We sought the pressure at which the lattice parameter c of LaAlO3 (Imma) reaches 5.3179 Å, within 0.0020 Å, using PET-OMAD-S+D3(BJ) calculations in UPET 0.3.1. Only the settings 0, 1.5, 3 and 4.5 GPa can be computed.

The first run, at 1.5 GPa, gave 5.3313 Å.

So far the result is too high. It is known that pressure usually shortens the lattice parameters. The search therefore moves to 3 GPa. There the value is 5.3174 Å.

This meets the tolerance. In total, the search required two runs.